Calculations with r2SCAN, run in VASP, are used to find the strain along [110] under uniaxial stress at which Si (diamond) has a volume per atom of 20.308 Å³ to within 0.010 Å³. The choice of setting is confined to -0.8, 0, +0.8 and +1.6 %.

The first run, at 0 %, gives 20.119 Å³. +0.8 % is chosen next because the value is too low and stretching a crystal usually gives it more volume. It gives 20.214 Å³. By a linear estimate the target lies at about +1.59 %. The nearest setting is +1.6 %, and it returns 20.309 Å³. That is close enough to 20.308 Å³, and the search finishes here.

Table of runs, in order of execution:

| strain (%) | volume per atom (Å³) |
|---|---|
| 0 | 20.119 |
| 0.8 | 20.214 |
| 1.6 | 20.309 |